# Finding the biaxial strain in the (0001) plane at which TiSiC2 (P3m1) reaches a wanted mean nearest-neighbour distance

This search targets a mean nearest-neighbour distance of 1.949 Å (within 0.001 Å) for TiSiC2 (P3m1), varying the biaxial strain in the (0001) plane. All runs use PBE in VASP 6.6.1. Runs can be performed at 0, +1.2, +2.4 and +3.6 %, but not at any intermediate setting.

A first run at 0 % gives 1.942 Å. The result so far is too low. Since stretching a crystal usually moves its atoms apart, we move to +2.4 %, which gives 1.956 Å. A straight line through the last two runs reaches the target at about +1.2 %. The nearest available setting, +1.2 %, gives 1.949 Å. That result meets the target of 1.949 Å within the tolerance, and we stop after three runs.